### The mean nearest-neighbour distance across crystals that contain hafnium: a search for a set value

This search looks for a crystal with a mean nearest-neighbour distance of 2.242 Å, within 0.040 Å, among 10 crystals that contain hafnium. Each candidate is calculated separately with PET-MAD-S 1.6 as implemented in UPET 0.3.1. The mean atomic mass of each candidate is already known and is listed below.

| candidate | mean atomic mass (u) |
|---|---|
| Hf6C5 (C2/m) | 102.82 |
| Hf3SnSe8 (C2/m) | 107.16 |
| Hf2VCN2 (P3m1) | 74.66 |
| HfPt8Mo (P-1) | 183.51 |
| HfSi2GeO8 (C2/m) | 36.27 |
| Hf2WMoO10 (Pm) | 56.91 |
| ScHf5 (P-62m) | 156.23 |
| Zr2Hf2CN2 (I-4m2) | 82.78 |
| HfSi4C5 (I-4) | 35.09 |
| ZrHfTi2S8 (P1) | 51.83 |

Within crystals that contain hafnium, earlier results associate a higher mean atomic mass mostly with a larger mean nearest-neighbour distance, which guides the choice.

1. HfSi2GeO8 is calculated first. Its mean nearest-neighbour distance is 1.821 Å.
2. This is below the target, so a crystal with a higher mean atomic mass is taken next: Zr2Hf2CN2, with a mean atomic mass of 82.78 u. It gives 2.254 Å.

This meets the target within the tolerance, and the crystal sought is thus identified.